Among 8 films that contain aluminium, a crystal with an electron affinity of 4.347 eV, within 0.050 eV, was sought by calculating the electron affinity of one candidate after another with PBEsol+D3(BJ) in GPAW. The underlying structures are those obtained from an earlier relaxation with PBE. The candidates and their band gap, as known from earlier calculations, are set out below.

| candidate | crystal structure | film | band gap (eV) |
|---|---|---|---|
| AlIn2As2P(010) | Cm | 8.4 Å | 1.3 |
| AlInAs2(11-20) | R3m | 8.4 Å | 1.2 |
| Al4GaP5(100) | I-4 | 8.7 Å | 0.7 |
| AlBAs2(11-20) | R3m | 16.7 Å | 0.3 |
| CaAl2Ge2(11-20) | P-3m1 | 4.2 Å | 0.8 |
| GaAlN2(11-20) | P3m1 | 7.9 Å | 2.1 |
| AlGa2As3(100) | Imm2 | 6.1 Å | 0.3 |
| Al2Ga3As3P2(100) | Imm2 | 6.0 Å | 0.4 |

Among films that contain aluminium, a larger band gap has in earlier results mostly gone with a smaller electron affinity, which served as a guide in choosing the next candidate.

1. Starting with AlInAs2(11-20), the calculation gives an electron affinity of 4.008 eV.
2. The value being too low, the search turns to CaAl2Ge2(11-20), which has a smaller band gap (0.8 eV). Its calculated value is 3.617 eV.
3. The result for CaAl2Ge2(11-20) moved away from the target, contrary to the rule of thumb, which shows that the band gap is not the only factor. As the value is below the target, AlBAs2(11-20) is chosen next for its smaller band gap of 0.3 eV, and it gives 4.313 eV.

AlBAs2(11-20) meets the target with 4.313 eV, after three runs.